**Search among crystals that contain calcium for a target formation energy**

Calculations with r2SCAN in the unnamed code are run on 13 crystals that contain calcium, one after the other, until one has a formation energy of -3.38 eV/atom within 0.09 eV/atom.

The volume per atom of each candidate is known from earlier calculations:

\begin{tabular}{lrr}
\hline
candidate & structure & volume per atom (Å³) \\
\hline
CaLaSn & P6\_3/mmc & 31.25 \\
CaSn3S4 & Pm-3m & 24.22 \\
Ca3Ag3SbP2 & P-62m & 21.63 \\
CaS & rock salt & 23.10 \\
CaPdBN & P4/nmm & 13.46 \\
Ca4Mg3Ge4Pb & P-43m & 26.80 \\
Ca3Zn2CdSe3S3 & P31m & 27.87 \\
CaGaAsO & P6\_3mc & 18.86 \\
CaTiO3 & R3c & 11.34 \\
Ba3SrCaO5 & Cm & 18.97 \\
BaCaAlRuO6 & F-43m & 11.63 \\
CaLiSn & P-6m2 & 25.04 \\
CaZnO2 & P3m1 & 14.55 \\
\hline
\end{tabular}

For crystals that contain calcium, a larger volume per atom mostly goes with a higher formation energy. The choice of candidate follows this.

A first calculation on CaS gives -2.48 eV/atom. The value is above the target, so we pick a smaller volume per atom. CaGaAsO has 18.86 Å³ and gives -1.80 eV/atom. CaGaAsO did not follow the expected trend. Its result moved away from the target, so the volume per atom does not explain everything. The search continues. To bring the value down, a crystal with a smaller volume per atom is chosen. This is BaCaAlRuO6 (11.63 Å³), which gives -2.52 eV/atom. This is too high. A crystal with a smaller volume per atom is next: CaTiO3, with 11.34 Å³. It gives -3.44 eV/atom. That is within the tolerance, so this crystal is the one sought. The search took four runs.